The volume per atom of Nb2GeSe (Imm2) as a function of the share of Nb replaced by Ta

The question is at which share of Nb replaced by Ta the volume per atom of Nb2GeSe (Imm2) reaches 17.66 Å³, to within 0.01 Å³. Calculations with SIESTA 5.4.2 at the WC level are used to answer it. Calculations are, however, available only at 0, 25, 50, 75 and 100 %, so the answer must be drawn from these settings alone.

The first run, at 50 %, gives 17.57 Å³. As the value is below the target and the direction is not yet known, a second point is taken at 100 %, giving 17.49 Å³.

Since the previous step led away from the target, the setting is taken to 25 % on the other side, where the result is 17.61 Å³. The change was in the right sense but too small, and 0 %, beyond the last setting, is tried next. This yields 17.66 Å³. The result lies within the tolerance, so no further runs are needed.